Selecting from films with (10-10) faces by electron affinity

Which of 12 films with (10-10) faces has an electron affinity of 4.555 eV, within 0.100 eV? The electron affinity is calculated with PBEsol in GPAW, one candidate at a time.

Earlier calculations give the band gap of each candidate:

| candidate | crystal structure | film | band gap (eV) |
|---|---|---|---|
| Al3In3SbAs3P2(10-10) | P31m | 12.4 Å | 1.1 |
| NaLi2H3(10-10) | P-3m1 | 10.5 Å | 2.2 |
| CdSe(10-10) | wurtzite | 11.2 Å | 1.1 |
| LuF3(10-10) | P-3m1 | 13.4 Å | 6.6 |
| ScAlN2(10-10) | R-3m | 3.5 Å | 1.6 |
| AgCl(10-10) | wurtzite | 14.6 Å | 1.4 |
| InSb(10-10) | – | 12 Å, Sb at the surface | 0.6 |
| InN(10-10) | wurtzite | 9.2 Å | 0.3 |
| CrF3(10-10) | R-3c | 7.1 Å | 0.4 |
| RhAgO2(10-10) | P6_3/mmc | 7.9 Å | 0.1 |
| Si(10-10) | P6_3/mmc | 6.6 Å, H-capped | 1.0 |
| BeS(10-10) | wurtzite | 17.7 Å | 3.3 |

For films with (10-10) faces, a larger band gap has mostly gone with a smaller electron affinity in earlier results. The choice is guided by that.

For NaLi2H3(10-10), the first candidate, the electron affinity is 1.325 eV. Too low. Turning to a smaller band gap, the next candidate is RhAgO2(10-10) (0.1 eV), which gives 4.584 eV. This crystal is the one sought, matching 4.555 eV. The search ends after two runs.